# Finding the pressure that brings Ga3AsP2 (P3m1) to a chosen change in volume per atom

To find where the change in volume per atom of Ga3AsP2 (P3m1) comes to -5.788 %, within 0.400 %, we vary the pressure and calculate each setting with PET-MAD-S 1.6 in UPET 0.3.1. Each candidate setting must come from this list: 2, 4, 6 and 8 GPa.

We start at 8 GPa and obtain -8.483 %. No setting lies past the first one, and that first run gives a value that is too low. The search therefore turns to the remaining side and tries 4 GPa, which produces -4.793 %. A linear estimate places the target around 5.1 GPa. We take the nearest setting, 6 GPa, and obtain -6.749 %. The search ends without a match. Settings 4 GPa and 6 GPa sit next to each other and their results enclose the target of -5.788 %, but each falls outside the tolerance. The best available is 6 GPa, giving -6.749 %. Interpolating linearly between the two puts the target at roughly 5.0 GPa.